At what pressure is the density of Ag3Bi2SbS6 (P-3m1) equal to 7.032 g/cm³, within 0.050 g/cm³? We settle this with PBE calculations in GPAW 26.7.0. Keep in mind that the runs are limited to 0, 1.5, 3 and 6 GPa.

The first run, at 0 GPa, gives 6.585 g/cm³. So far the result is too low. We know that pressure raises the density. That points us to 3 GPa, and this run gives 6.878 g/cm³. From a linear estimate, the target should lie near 4.6 GPa. The closest setting available is 6 GPa, giving 7.129 g/cm³. No setting works here. The settings 3 GPa and 6 GPa are neighbours, and the target 7.032 g/cm³ falls between their results without either being close enough. The best we can do is 6 GPa, at 7.129 g/cm³. Interpolating linearly, the target would be hit at about 4.8 GPa.